### Which biaxial strain in its plane gives Al5Ga3Te4Se4 (single layer) the film height we want?

We want to know at which biaxial strain in its plane the film height of Al5Ga3Te4Se4 (single layer) comes to 5.05 Å, allowing 0.01 Å either way. PBEsol calculations in GPAW will tell us. Keep in mind that runs exist for -1.6, -0.8, 0, +0.8 and +1.6 % only.

The first run, at 0 %, gives 4.99 Å. That is too low. One run does not show which way to go, so the second run is at -1.6 %. It gives 5.05 Å. This lies within the tolerance of the target, so no further runs are needed.